Finding the strain along [100] under uniaxial stress at which Sb2Se2O (P4/nmm) reaches a target mean nearest-neighbour distance

Calculations with SevenNet-0+D3(BJ) in SevenNet 0.13.0 were used to determine the strain along [100] under uniaxial stress at which Sb2Se2O (P4/nmm) attains a mean nearest-neighbour distance of 2.5211 Å, within 0.0006 Å. Only the settings -3, -2, -1 and 0 % are accessible in the present set of runs.

The first run, at 0 %, gives 2.5253 Å. At this stage the result was too high. It is known that stretching a crystal usually moves its atoms apart, so -2 % was chosen next, giving 2.5175 Å. From a straight line through the two most recent points, the target lies at roughly -1.1 %. At -1 %, the closest setting available, we obtain 2.5212 Å. This meets the target: at -1 %, the value is 2.5212 Å, after three runs in total.